I sought the share of Sn replaced by Hf at which the lattice parameter a of CaSnO3 (Pnma) comes to 5.7283 Å with a tolerance of 0.0005 Å, running SevenNet-l3i5+D3(BJ) calculations in SevenNet at several settings. Calculations are available only at the following settings: 0, 25, 50, 75 and 100 %.

At 25 %, the starting point, the result is 5.7237 Å. As the value is too low and its dependence on the setting is not yet known, I made a second run at 75 %. It gives 5.7282 Å. With this result inside the tolerance, no further runs are needed. The search took two runs.